Screening crystals of space group P1 for their bulk modulus

The task here is to find, among 9 crystals of space group P1, a crystal whose bulk modulus is 215.8 GPa within 6.0 GPa. Each candidate is calculated in turn with PET-MAD-S 1.6 in UPET.

The table below lists the volume per atom of each candidate, as known from earlier calculations.

```
candidate,volume per atom (Å³)
Zn4Si2GeSnN8,11.3
Al5SbAs2P2,23.1
Be2SiSnSb2As2,23.2
ZnCuPd2Ir4B4,12.2
ZrW3O8,10.6
Ga6AsP4N,18.9
TaNb3As3P,17.1
Al4In6SbAs8P,26.4
MgZn3Si4N8,10.4
```

We know from earlier results that, within crystals of space group P1, a larger volume per atom usually comes with a lower bulk modulus, and we let this guide the choice.

The first candidate is Al4In6SbAs8P. Its bulk modulus is 59.5 GPa. This is too low, so the next candidate should have a smaller volume per atom. We take ZnCuPd2Ir4B4, with a volume per atom of 12.2 Å³, and obtain 217.8 GPa. This crystal therefore meets the target of 215.8 GPa within the tolerance, and the search ends after two runs.